This experiment determines, with PBEsol in the unnamed code, the share of P replaced by As at which Al3InP4 (I-42m) has a mean nearest-neighbour distance within 0.01 Å of 2.43 Å. Only the settings 0, 25, 50, 75 and 100 % are available for the calculations.

Run 1, at 25 %, gives 2.40 Å. This is too low. As the direction is not yet known, a second run is made at 50 %, giving 2.41 Å.

The last two runs, joined by a straight line, place the target at about 100 %. At 100 %, the nearest setting available, the result is 2.48 Å. On a linear estimate the target lies at about 64 %. Of the settings available, 75 % is nearest. It gives 2.43 Å. This is within the tolerance, and the search ends.